Which of 17 crystals that contain sulfur has an effective hole mass of 0.59 mₑ, within 0.07 mₑ? Candidates are calculated one at a time with PBEsol in VASP 6.6.1. Earlier calculations provide the minimum direct gap for every candidate. The following table collects these values.

```
candidate,minimum direct gap (eV)
K2LiVS4 (Fddd),1.50
TiZnCu2S4 (Pmn2_1),0.92
Zn3HgSe2S2 (Pmm2),0.65
Zn3Cd2S5 (R3m),1.35
Cd5Hg2S7 (R3m),0.35
TaCu3S4 (P-43m),2.32
Mg3ZnS4 (R-3m),2.07
AlAgSeS (Cc),1.42
Al2CuAgS4 (I-4),1.65
BaZrS3 (P3m1),1.47
Mg2BeCdS4 (Cm),2.46
BaHfS3 (cubic perovskite),0.91
Mg2PbS3 (P-3m1),1.80
Mg5PbSe4S2 (Cm),1.95
ZnH4SN2 (P2_1),3.09
Na3BS3 (C2/c),2.61
Zn2HgSe2S (I-4m2),0.37
```

Earlier results are available for crystals that contain sulfur. They show that the effective hole mass mostly rises with the minimum direct gap, so a larger minimum direct gap points to a larger effective hole mass. This guides the selection. The first calculation, for Na3BS3, gives 1.81 mₑ. The value lies above the target. The next choice is Zn3HgSe2S2, with a smaller minimum direct gap of 0.65 eV. It gives 0.20 mₑ. A straight line through the last two results puts the target at a minimum direct gap of about 1.12 eV. Of the remaining candidates, TiZnCu2S4 comes nearest, with 0.92 eV. It gives 0.86 mₑ. Drawing a straight line through the last two results gives a minimum direct gap near 0.81 eV. BaHfS3, with a minimum direct gap of 0.91 eV, is the nearest candidate left and yields 0.56 mₑ. This crystal meets the target within the tolerance. The search is complete.